This section searches 11 crystals that contain arsenic for a minimum direct gap of 2.7 eV, with a tolerance of 0.1 eV. The calculations use LDA in SIESTA and proceed candidate by candidate.

For each candidate, the volume per atom is already known from previous calculations. The table below shows these values.

\begin{tabular}{lrr}
\hline
candidate & structure & volume per atom (Å³) \\
\hline
Al2BiAs & P-4m2 & 26.816 \\
Ga3As2P & P3m1 & 21.532 \\
Na3As & P6\_3/mmc & 23.419 \\
GeAs & C2/m & 22.426 \\
Ga4In4As3P5 & P1 & 23.369 \\
Al5As3P2 & Cm & 21.559 \\
AlGa2Sb2As & P3m1 & 26.198 \\
Al2CuAsTe2 & I-4m2 & 25.056 \\
Al4As3P & Cm & 21.925 \\
Al4GaAs5 & Imm2 & 22.503 \\
Li3As & Fm-3m & 13.627 \\
\hline
\end{tabular}

Among crystals that contain arsenic, a larger volume per atom has in earlier results mostly gone together with a smaller minimum direct gap. The search draws on this tendency.

For Al2CuAsTe2, the first candidate, the calculation yields 0.9 eV. Too low a result points to a crystal with a smaller volume per atom. The choice is Li3As, with 13.627 Å³. It yields 2.6 eV. The tolerance is satisfied. The search ends with this crystal.